Here it is shown how one of 10 crystals of two elements can be found with a longitudinal speed of sound within 0.2 km/s of 4.5 km/s. Each calculation is made with PET-MAD-S 1.6 in UPET and covers a single candidate.

The mean atomic mass of each candidate is already known and is listed in the following table.

\begin{tabular}{lrr}
\hline
candidate & structure & mean atomic mass (u) \\
\hline
WN & wurtzite & 98.9 \\
Ge3N4 & P6\_3/m & 39.1 \\
WO3 & ReO3 type & 58.0 \\
Pd2Si & Pnnm & 80.3 \\
SrB6 & Pm-3m & 21.8 \\
Si7Pb9 & Cm & 128.8 \\
InF3 & ReO3 type & 43.0 \\
ZnO & zinc blende & 40.7 \\
Si3N4 & P6\_3/m & 20.0 \\
TaAl5 & P-3m1 & 52.6 \\
\hline
\end{tabular}

From earlier results it is known that, for crystals of two elements, the longitudinal speed of sound is mostly lower when the mean atomic mass is higher. This rule, which is limited to crystals of two elements, is followed here.

The calculation is first made for SrB6, giving 8.9 km/s.

A higher mean atomic mass should bring the value down, so Pd2Si is chosen, with 80.3 u. Its result is 4.4 km/s.

The crystal that was sought has thus been found.